We want to know at which share of Sc replaced by Mn the lattice parameter b of ScS (rock salt) comes to 3.513 Å, allowing 0.009 Å either way. PET-OMat-S calculations in UPET will tell us. You can only run the calculation at the following settings: 0, 33.3, 66.7 and 100 %.

At 66.7 %, the first calculation gives 3.641 Å. The value lies above the target, and one run alone does not show the direction. So we also calculate at 0 % and get 3.692 Å. This step took us further from the target, so we go to the other side, to 100 %, and get 3.517 Å. We are within the tolerance now, so the search stops here after three runs.